Screening crystals of space group P4/mmm for a target mean nearest-neighbour distance

Using VASP with PBEsol, the workflow calculates the mean nearest-neighbour distance of 9 crystals of space group P4/mmm one by one until it finds a value of 2.69 Å, within 0.03 Å.

For all candidates the mean atomic mass is known in advance, as the following table shows.

| candidate | mean atomic mass (u) |
|---|---|
| HfWO4 | 71.1 |
| Ba2LiGaO4 | 51.9 |
| TiNbH4 | 24.1 |
| WTeS6 | 63.0 |
| AgIr2W | 169.0 |
| Na2AlTlCl6 | 49.0 |
| Li4BN2Cl | 12.8 |
| Mn2FeNi | 56.1 |
| AgIr3 | 171.1 |

The choice is guided by earlier results for crystals of space group P4/mmm, where the mean nearest-neighbour distance is mostly larger when the mean atomic mass is higher.

Beginning with WTeS6, the workflow obtains a mean nearest-neighbour distance of 2.36 Å. Since the result lies below the target, a crystal with a higher mean atomic mass is taken next: AgIr2W, at 169.0 u, which gives 2.71 Å. With this value the crystal meets the requirement, and no further candidates need to be calculated.